We searched 11 crystals that contain arsenic for one with a shear modulus of 22.20 GPa, within 2.00 GPa, computing the shear modulus of each candidate in turn with MACE-MPA-0 in MACE. Earlier calculations give the mean nearest-neighbour distance of each candidate, listed below.

| candidate | structure | mean nearest-neighbour distance (Å) |
|---|---|---|
| In6Sb2As2PN | P1 | 2.4842 |
| Fe3Rh3AsP2 | Pm | 2.3394 |
| Mo2AsN | Pmm2 | 2.3337 |
| Ga4InAs5 | R3m | 2.5010 |
| Al4SbAsP2 | Cm | 2.4232 |
| Sr4Pd8BiSbAs4P2 | I4mm | 2.7048 |
| ScBAs2 | Cm | 2.2230 |
| Li5TiAs2N | P4/mmm | 2.2397 |
| Al2InAsP2 | P3m1 | 2.4146 |
| Al4SbAs3 | Cm | 2.4978 |
| SiAs2O7 | P2_1/c | 1.7187 |

Among crystals that contain arsenic, a larger mean nearest-neighbour distance has mostly gone with a lower shear modulus in earlier results, and this guides which candidate to try.

The search began with Al2InAsP2, with a result of 32.46 GPa.

The value is above the target, and the next candidate therefore has a larger mean nearest-neighbour distance. For Ga4InAs5, with 2.5010 Å, the result is 26.94 GPa.

Since the result is too high, we chose Sr4Pd8BiSbAs4P2, whose mean nearest-neighbour distance is larger at 2.7048 Å, and obtained 21.35 GPa.

This lies within the tolerance around the target of 22.20 GPa, so this crystal is the one sought, found after three runs.